# Progress on adjusting share of Ge replaced by Zr to bring the formation energy of Si3Ge3N8 (R-3m) to a target value

At which share of Ge replaced by Zr does Si3Ge3N8 (R-3m) reach a formation energy of -1.190 eV/atom, within 0.040 eV/atom? We settle this with LDA calculations done in SIESTA 5.4.2. The setup allows runs at 0, 33.3, 66.7 and 100 % only, and nothing in between.

The search begins at 33.3 %, with a result of -1.079 eV/atom. This is too high. A single run says nothing about which way the value moves, so we tried 66.7 % as well and got -1.275 eV/atom. We stopped here with no setting inside the tolerance. The results for 33.3 % and 66.7 %, two neighbouring settings, lie on either side of -1.190 eV/atom. The closest is 66.7 % with -1.275 eV/atom, and a straight line between the two points reaches the target near 52 %.